This section looks for the pressure at which the lattice parameter c of Ga4BiAs3 (Pmm2) comes to 5.70 Å (to within 0.01 Å). The calculations use PBEsol in GPAW. Only the settings 0, 2, 4, 6 and 8 GPa are available for calculation.

The first run, at 0 GPa, gives 5.85 Å. So far the result is too high. Given that pressure usually shortens the lattice parameters, the setting on the side indicated is 2 GPa, and it yields 5.79 Å. We are closer but not yet there. A run further on, at 6 GPa, yields 5.69 Å. Since this is close enough to 5.70 Å, the search ends at this point. If we interpolate between the runs, the value of exactly 5.70 Å corresponds to about 5.60 GPa.